For Ga2O3 (R-3c), the biaxial strain in the (0001) plane is sought at which the volume per atom comes to 10.08 Å³ (within 0.04 Å³). Calculations with PBEsol in Quantum ESPRESSO 7.5 were used for this. Runs can only be performed at the following settings: -3, -1.5, 0, +1.5 and +3 %.

At +1.5 %, a value of 9.91 Å³ is obtained. The value so far is too low. Since stretching a crystal usually gives it more volume, the next run uses +3 %, which gives 10.09 Å³. That lies within the tolerance, and no further runs were needed. If the runs are interpolated, exactly 10.08 Å³ corresponds to about +2.92 %.